## Screening crystals that contain niobium for a target shear modulus

The question here is which of 13 crystals that contain niobium has a shear modulus of 109 GPa, to within 5 GPa. I calculated the shear modulus of the candidates one after another with PET-OMAD-S, using UPET.

From earlier calculations, I compiled the mean nearest-neighbour distance of all candidates, as listed below.

```
candidate,mean nearest-neighbour distance (Å)
TaNbSb2 (P1),2.77
Nb3VSiC3 (P3m1),2.21
Ta5Nb (Cmmm),2.83
Ta3NbSe6 (Pm),2.56
TaNbC2 (Pm),2.13
BaNbO3 (cubic perovskite),2.21
TaNbAl10 (R-3),2.75
NbSb2 (C2/m),2.84
TaNb4CN4 (P3m1),2.21
Ta2Nb2Bi3As (C2),2.72
Ta3Nb5N8 (Pm),2.19
TaNbC2 (P3m1),2.22
Nb2VC3 (P-3m1),2.15
```

Earlier results for crystals that contain niobium show that those with a larger mean nearest-neighbour distance mostly have a lower shear modulus. I used this trend to guide the choice of candidates. My first calculation was for Ta3NbSe6, giving 45 GPa. This is too low, so I turned to a crystal with a smaller mean nearest-neighbour distance: Ta3Nb5N8, whose mean nearest-neighbour distance is 2.19 Å. It gave 175 GPa. The result lies above the target, which calls for a larger mean nearest-neighbour distance. I took TaNbC2 (P3m1), at 2.22 Å, and its calculation gave 144 GPa. The search did not yield a crystal with the target value of 109 GPa. From the trend in my results and the rule I followed, the mean nearest-neighbour distance of such a crystal should lie between 2.22 Å and 2.56 Å, but no candidate that I have not yet computed falls there. The closest was TaNbC2 (P3m1), with 144 GPa.